The task is to find the strain along [001] under uniaxial stress at which the mean nearest-neighbour distance of BaO2 (I4/mmm) reaches 1.831 Å, within 0.002 Å, using PBEsol calculations in GPAW 26.7.0. Only the settings -3, -2, -1 and 0 % were available for the runs.

With the setting at 0 %, the first result is 1.869 Å. The value so far is too high. Since stretching a crystal usually moves its atoms apart, the next setting is −2 %, which gives 1.843 Å. From a linear estimate through the last two runs, the target lies near −2.9 %, so the next run is at −3 %, the closest setting available. It gives 1.830 Å. This meets the target of 1.831 Å: at −3 %, the value is 1.830 Å, after three runs.